Which of the crystals that contain platinum comes closest to a target elastic constant C44

The question is which of 8 crystals that contain platinum has an elastic constant C44 of 26 GPa, within 3 GPa. The elastic constant C44 is calculated with r2SCAN+rVV10 in VASP, one candidate at a time.

Here is the volume per atom for each candidate, taken from earlier calculations:

```
candidate           volume per atom (Å³)
InPt3 (Cu3Au type)                16.092
PtSe2 (CdI2 type)                 21.252
PtSnSe2S2 (P3m1)                  22.374
PtS2 (CdI2 type)                  18.684
PtS2 (P6_3mc)                     19.326
MnPt3 (Cu3Au type)                14.852
PtTe2 (CdI2 type)                 25.050
Nb3Pt (Pm-3n)                     17.414
```

Earlier results for crystals that contain platinum show that those with a larger volume per atom mostly have a lower elastic constant C44, which helps guide the choice. Starting with Nb3Pt, the result is 66 GPa. With the last result too high, PtSe2 follows (volume per atom 21.252 Å³, which is larger), and it gives 25 GPa. It falls within the tolerance, so the crystal has been found.